Let me now determine at which biaxial strain in the (001) plane the in-plane stress of Si2Ge (I-4m2) equals -0.75 GPa to within 0.10 GPa. I calculate it with Tersoff, running LAMMPS. Keep in mind that the only settings I am able to compute are -1, -0.5, +0.5 and +1 %.

My first calculation is at -1 %. It gives -1.52 GPa.

I have a value that is too low. Because more stretching needs more tensile stress, the next setting to try is -0.5 %, and it yields -0.75 GPa.

This is close enough to the target of -0.75 GPa, and the search ends after two runs.